Determination of the pressure that yields a prescribed volume per atom in PtS (P4_2/mmc)

The aim is a volume per atom of 18.117 Å³ for PtS (P4_2/mmc), with a tolerance of 0.100 Å³. The required pressure is located by a series of PW91 calculations in SIESTA 5.4.2. The settings considered here are restricted to 0, 4, 8 and 16 GPa.

A first calculation at 0 GPa gives 19.199 Å³. It is known that pressure lowers the volume per atom. With the current value too high, the calculation was therefore repeated at 4 GPa, which yielded 18.593 Å³. From a straight line through the two most recent results, the target is expected at about 7.1 GPa. The run is made at 8 GPa, the nearest available setting, and gives 18.076 Å³. This lies within the tolerance, and the search was concluded after three runs.